The volume per atom of NiAgO2 (P6_3/mmc) is to reach 11.06 Å³ within 0.01 Å³. The pressure needed is found by calculations with PBEsol in the unnamed code. Calculations can be run at -1, 0, 0.3, 0.7, 1.5, 3, 5 and 7.5 GPa and at no other settings.

Run 1 at 0.3 GPa: 11.08 Å³.

The value so far is too high. Since pressure lowers the volume per atom, the next setting is 3 GPa, which gives 10.91 Å³.

The last two runs, joined by a straight line, put the target near 0.62 GPa. At 0.7 GPa, the closest setting available: 11.05 Å³.

That matches 11.06 Å³ within tolerance, and the search stops here, after three runs.